## Pressure required for a target density in SiGe2Pb3 (P3m1)

For SiGe2Pb3 (P3m1), the pressure that gives a density of 6.997 g/cm³ within 0.010 g/cm³ is determined with PBE, using VASP. Calculations can be carried out at 0, 0.5, 1 and 1.5 GPa and at no other settings.

A first run is made at 0 GPa and gives 6.740 g/cm³.

The value obtained so far is too low. Since pressure raises the density, 1 GPa was run next, and 6.911 g/cm³ was obtained.

The last two runs, joined by a straight line, point to about 1.50 GPa. The nearest setting that can be used is 1.5 GPa, where 6.991 g/cm³ is found.

The search is concluded after three runs. The setting 1.5 GPa gives 6.991 g/cm³, which meets the target of 6.997 g/cm³.